## Screening of crystals of space group Cm for a target value of formation energy

The aim is to identify which of 13 crystals of space group Cm has a formation energy of -1.834 eV/atom, within 0.100 eV/atom. The formation energy is calculated for one candidate at a time with SevenNet-l3i5+D3(BJ) in SevenNet.

Known values of the mean atomic mass for all candidates are given in the following table.

| candidate | mean atomic mass (u) |
|---|---|
| MgZnO2 | 30.42 |
| Mg8TeSeS6 | 37.09 |
| Y2Sc3AlN6 | 35.31 |
| BiSb3Te4Se2 | 124.26 |
| In6Te5S | 113.25 |
| WMo2Se3S3 | 78.76 |
| Al2GaIn3Se4S2 | 70.68 |
| ZrTi2Pb3O9 | 63.50 |
| Sc2TaNbO8 | 40.98 |
| Al2GaInN4 | 36.82 |
| Ga4InAs4P | 72.44 |
| Ga7InSe8 | 77.17 |
| La4Lu2ScAlO12 | 58.48 |

In earlier results for crystals of space group Cm, the mean atomic mass and the formation energy mostly rise together: a higher mean atomic mass goes with a higher formation energy. This trend is used in selecting the next candidate.

Starting with In6Te5S, a value of -0.323 eV/atom was obtained. As the last result is too high, Ga4InAs4P, with a lower mean atomic mass (72.44 u), was calculated next and gave -0.298 eV/atom. The value obtained for Ga4InAs4P runs counter to the rule of thumb, indicating that the mean atomic mass is not all that matters. The search is therefore continued. Since the value was above the target, MgZnO2 was tried next, with a lower mean atomic mass of 30.42 u. The result was -2.081 eV/atom. Joining the last two results by a straight line, the target corresponds to a mean atomic mass of approximately 36.24 u. The calculation for Al2GaInN4, the nearest remaining candidate at 36.82 u, gave -0.862 eV/atom. A linear estimate from the last two points places the target near a mean atomic mass of 31.72 u. The closest remaining candidate is Y2Sc3AlN6, at 35.31 u, which yielded -1.781 eV/atom. This is within the tolerance of the target, so this crystal is the one sought, and the search was ended after five runs.